Here's a search through 15 films that contain arsenic for an ionisation energy of 5.56 eV (tolerance 0.03 eV). Each ionisation energy is an r2SCAN calculation in GPAW 26.7.0, done one candidate at a time. The atomic positions and cells were relaxed with PBEsol first, and the calculations here were run on those structures. Earlier calculations give the following band gap for the candidates:

| candidate | crystal structure | film | band gap (eV) |
|---|---|---|---|
| GaAs(11-20) | wurtzite | 6.0 Å | 1.10 |
| Al4GaAs5(100) | Imm2 | 4.0 Å | 2.19 |
| Ga3AsP2(010) | Cm | 17.5 Å | 1.27 |
| Ga4InAs5(100) | I-4 | 9.1 Å | 1.03 |
| GaInAsP(11-20) | P3m1 | 8.1 Å | 1.73 |
| GaIn2As3(100) | I-4m2 | 6.3 Å | 0.48 |
| In3As2P(11-20) | P3m1 | 4.2 Å | 1.87 |
| MgAs2O6(100) | P4_2/mnm | 6.7 Å | 2.71 |
| Al2In3As5(100) | Imm2 | 4.2 Å | 1.93 |
| AlGaInAs3(010) | Cm | 8.2 Å | 1.41 |
| AlGa2As2P(010) | Imm2 | 5.9 Å | 0.60 |
| Al2GaAsP2(11-20) | P3m1 | 3.9 Å | 2.32 |
| Cd2AsCl(11-20) | R3m | 4.4 Å | 2.21 |
| GaInAsN(11-20) | P3m1 | 7.5 Å | 0.88 |
| Al3As2P(11-20) | P3m1 | 9.9 Å | 1.13 |

Looking at earlier results for films that contain arsenic, those with a larger band gap tend to have a higher ionisation energy. I used that to pick candidates. The first candidate is Ga3AsP2(010), and its ionisation energy comes out at 5.42 eV. That's below the target. Next is AlGaInAs3(010), whose band gap is larger at 1.41 eV, and it gives 5.36 eV. AlGaInAs3(010) went in the opposite direction to what the band gap suggested, so the band gap is only a rough guide. Since the result is below the target, I picked a crystal with a larger band gap, GaInAsP(11-20) with 1.73 eV, and got 5.45 eV. A straight line through the last two results puts the target at a band gap of about 2.12 eV. Of the candidates left, Al4GaAs5(100) is closest (2.19 eV), and it gives 5.82 eV. Going by a straight line through the last two results, the target sits at roughly 1.87 eV in band gap. Next is In3As2P(11-20) (1.87 eV), the closest match left, at 5.39 eV. A straight-line fit to the last two points suggests a band gap of about 2.00 eV. That makes Al2In3As5(100) (1.93 eV) the best remaining pick, and it comes out at 5.56 eV. It's within the tolerance, so this is the one. Total: six runs.